Pressure needed to reach a target band gap in SrCaSn2O6 (Fm-3m)

At which pressure does the band gap of SrCaSn2O6 (Fm-3m) reach 3.93 eV, within 0.04 eV? This is answered here by calculations with HSE06 in VASP 6.6.1. The crystal structures were relaxed beforehand with PBEsol, a different method from the one used for the values here. The runs were limited to 0, 2.5, 5 and 7.5 GPa, and any answer has to be chosen from among these settings.

A first calculation at 2.5 GPa yields 3.61 eV. Too low so far. A second point is needed to see the direction, and the run at 5 GPa gives 3.82 eV. Going on in the same direction, the next calculation is at 7.5 GPa. It gives 4.02 eV. The search ends without a match. Settings 5 GPa and 7.5 GPa sit next to each other and their results enclose 3.93 eV, yet both fall outside the tolerance. The best available choice is 7.5 GPa, giving 4.02 eV, and a straight line between the two results would reach the target near 6.4 GPa.

The complete set of runs described here is given in the table that follows, in chronological order.

| pressure (GPa) | band gap (eV) |
|---|---|
| 2.5 | 3.61 |
| 5 | 3.82 |
| 7.5 | 4.02 |